For FeNiGe (P6_3/mmc) we ask which biaxial strain in the (11-20) plane gives a mean nearest-neighbour distance of 2.432 Å within 0.001 Å. The answer comes from a series of PBE calculations carried out in VASP. Keep in mind that runs are possible only at 0, +0.8, +1.6 and +2.4 %.

The first run, at 0 %, gives 2.420 Å. The current value is too low, and since stretching a crystal usually moves its atoms apart, we choose +0.8 % for the next run. It yields 2.421 Å. We moved in the right direction, just not far enough. The next run, at +1.6 %, gives 2.426 Å. Fitting a straight line through the last two results gives about +2.56 %. The next run is at +2.4 %, as close as we can get, and it gives 2.432 Å. This is close enough to 2.432 Å, so the search is complete after four runs.

Here are the runs from this section once more, in the order in which they were done.

\begin{tabular}{lr}
\hline
strain (\%) & mean nearest-neighbour distance (Å) \\
\hline
0 & 2.420 \\
0.8 & 2.421 \\
1.6 & 2.426 \\
2.4 & 2.432 \\
\hline
\end{tabular}